**Finding the right biaxial strain in the (001) plane for a chosen band gap in Ga5As4P (Imm2)**

Calculations with r2SCAN+rVV10, run in VASP, are used here to find the biaxial strain in the (001) plane that brings the band gap of Ga5As4P (Imm2) to 1.144 eV within 0.030 eV. Structural relaxation was done beforehand, with r2SCAN. The calculations can only be run at a fixed set of settings: -1.5, 0, +1.5 and +3 %.

To begin with, a calculation at -1.5 % yields 1.240 eV. With the first run at a limit of the range and its value too high, the remaining candidates all lie on one side. Trying 0 % next gives 1.163 eV. That is within the tolerance, so the search ends after two runs.